### A search by density among crystals of space group P-3m1

Search among 12 crystals of space group P-3m1 for a density of 4.2 g/cm³, within 0.5 g/cm³. Each density is calculated separately, with PBE in VASP. Known beforehand: the mean atomic mass of every candidate.

<table>
<tr><th>candidate</th><th>mean atomic mass (u)</th></tr>
<tr><td>YTiAl2O6</td><td>28.7</td></tr>
<tr><td>ZrHf2S6</td><td>71.2</td></tr>
<tr><td>TaW3N4</td><td>98.6</td></tr>
<tr><td>CoIr</td><td>125.6</td></tr>
<tr><td>NiAuBi2</td><td>168.4</td></tr>
<tr><td>Ta2VC3</td><td>74.8</td></tr>
<tr><td>LaAl2BiO6</td><td>49.8</td></tr>
<tr><td>ScMn2Sb2</td><td>79.7</td></tr>
<tr><td>In2AuSb3</td><td>132.0</td></tr>
<tr><td>Rb2PtC2</td><td>78.0</td></tr>
<tr><td>Mg3TeO2</td><td>38.8</td></tr>
<tr><td>Co6AgIr</td><td>81.7</td></tr>
</table>

Earlier data on crystals of space group P-3m1 help here. Those with a higher mean atomic mass tend to have a higher density. So the mean atomic mass points to the next candidate. The search begins with Co6AgIr, whose density is 11.1 g/cm³. Since the result is too high, the next candidate has a lower mean atomic mass. This is YTiAl2O6, with 28.7 u. Its result: 4.3 g/cm³. That is close enough to 4.2 g/cm³. This crystal is the answer.